Which biaxial strain in the (100) plane gives Ti3VO8 (C2/m) a volume per atom of 10.29 Å³, within 0.01 Å³? Runs with PBEsol in Quantum ESPRESSO 7.5 settle it. Runs are possible only at the following settings: -1.5, -0.75, 0, +0.75 and +1.5 %.

Starting at 0 % gives 10.18 Å³. The current value is too low. It is known that stretching a crystal usually gives it more volume. This points to +1.5 %, and the run there gives 10.29 Å³. This is within the tolerance of the target, so the search ends.